A wanted effective electron mass among crystals of space group I-4m2 that contain oxygen

I look for an effective electron mass of 1.143 mₑ, within 0.070 mₑ, among 11 crystals of space group I-4m2 that contain oxygen. Each candidate is calculated separately with PBEsol in VASP 6.6.1. Each candidate's band gap, taken from earlier calculations, is shown below.

| candidate | band gap (eV) |
|---|---|
| SnSiO4 | 1.98 |
| LaYV2O8 | 2.94 |
| Mg4CdO5 | 1.81 |
| MgZn4O5 | 0.99 |
| SiGeO4 | 3.40 |
| Y2VAsO8 | 3.43 |
| LuTaSi2O8 | 3.53 |
| Lu2VAsO8 | 3.43 |
| LuYV2O8 | 2.88 |
| Lu2TaNbO8 | 4.19 |
| ZrHf5Si2O16 | 3.99 |

I rely on a trend seen in earlier results for crystals of space group I-4m2 that contain oxygen: a larger band gap usually means a larger effective electron mass.

Starting with MgZn4O5: 0.182 mₑ. Below target. The next choice is SnSiO4, with a larger band gap of 1.98 eV, giving 0.303 mₑ. That is below the target. Next is LuYV2O8, with a larger band gap of 2.88 eV. Result: 1.101 mₑ. This is the crystal I was looking for.